Among 12 crystals that contain nickel, which reaches a density of 8.81 g/cm³ to within 0.10 g/cm³? MACE calculations with MACE-MPA-0, one candidate at a time, will tell. Already available for every candidate is its mean atomic mass:

| candidate | structure | mean atomic mass (u) |
|---|---|---|
| FeNi2Pd | Pmm2 | 69.91 |
| NiSbO3 | R3c | 45.69 |
| ZrNiSi2Ge2 | F222 | 58.56 |
| Lu3Ga5Ni | P-62m | 103.58 |
| NiCu9Pt2 | P4/mmm | 85.06 |
| Zn2NiCu | P4/mmm | 63.25 |
| Ni4PtSi3 | R3 | 64.26 |
| CeNi2Ge2 | I4/mmm | 80.55 |
| Fe3NiB4 | Cm | 33.68 |
| CoNi2Cu2 | I4/mmm | 60.68 |
| NbAl2Ni | I-4m2 | 51.39 |
| Ni2Cu3AgSn2 | Amm2 | 81.66 |

Among crystals that contain nickel, a higher mean atomic mass has mostly gone with a higher density in earlier results, and the search uses this.

ZrNiSi2Ge2 comes first and gives 6.21 g/cm³.

The value falls short of the target, so the next candidate has a higher mean atomic mass. NiCu9Pt2, at 85.06 u, gives 11.24 g/cm³.

The linear estimate is a mean atomic mass of about 72.26 u. Of the remaining candidates, FeNi2Pd comes closest with 69.91 u, and it gives 9.32 g/cm³.

A straight line through the last two results gives a target mean atomic mass of about 65.89 u. Ni4PtSi3, at 64.26 u, is the closest one left and yields 8.82 g/cm³.

This crystal is the one sought, and the search ends here.